**A search among films that contain sulfur for a crystal with a given electron affinity**

We look for a crystal among 11 films that contain sulfur whose electron affinity is 4.837 eV, to within 0.100 eV. Each candidate is calculated separately with PBE+D3(BJ), using VASP. Structural relaxation was done beforehand, with PBE.

The table below lists the band gap of each candidate, known from earlier calculations.

| candidate | crystal structure | film | band gap (eV) |
|---|---|---|---|
| SnSeS(110) | Imma | 5.4 Å | 0.903 |
| ZnHg2SeS2(11-20) | P3m1 | 10.4 Å | 0.784 |
| AlAgSeS(010) | Cc | 12.5 Å | 1.685 |
| LaSO(110) | Cmce | 10.9 Å | 1.812 |
| Zn5Se3S2(100) | I-4m2 | 8.0 Å | 1.973 |
| SrCaTeS(11-20) | R3m | 8.8 Å | 2.026 |
| Zn3TeSeS(010) | Cm | 8.2 Å | 1.974 |
| RbLuSO(11-20) | R3m | 7.4 Å | 2.434 |
| MgCdS2(11-20) | P3m1 | 4.1 Å | 2.917 |
| NaBiSeS(100) | Pmn2_1 | 8.4 Å | 0.622 |
| LaAgSO(100) | P4/nmm | 16.4 Å | 1.119 |

Earlier results for films that contain sulfur show that those with a larger band gap mostly have a smaller electron affinity. This guides the choice of the next candidate.

For AlAgSeS(010), the first candidate, the electron affinity is 4.093 eV.

The value falls short of the target. A candidate with a smaller band gap is LaAgSO(100) (1.119 eV), and its result is 2.889 eV.

Against expectation, the value for LaAgSO(100) moved away from the target. We keep in mind that the band gap is only a rough guide and carry on. We are below the target and go to a smaller band gap: the calculation for ZnHg2SeS2(11-20), with a band gap of 0.784 eV, yields 4.775 eV.

Hence this crystal is the one we set out to find, and the search ends.